This section determines the pressure for which PbSe (CsCl type) has a mean nearest-neighbour distance of 3.220 Å, with a tolerance of 0.006 Å. The calculations were done with SevenNet at the SevenNet-l3i5 level. Calculations are available only at the following settings: 0, 2, 4 and 6 GPa.

At 0 GPa, the calculated value is 3.268 Å. So far the value is too high. It is known that pressure usually brings the atoms closer together. The next setting is therefore 4 GPa, which gives 3.201 Å. The linear estimate is 2.9 GPa. The next run is therefore at 2 GPa, and it gives 3.232 Å. No setting satisfies the tolerance. The neighbouring settings 2 GPa and 4 GPa bracket the target of 3.220 Å, and of these 2 GPa comes closest, with 3.232 Å. Interpolating linearly between them places 3.220 Å at about 2.8 GPa.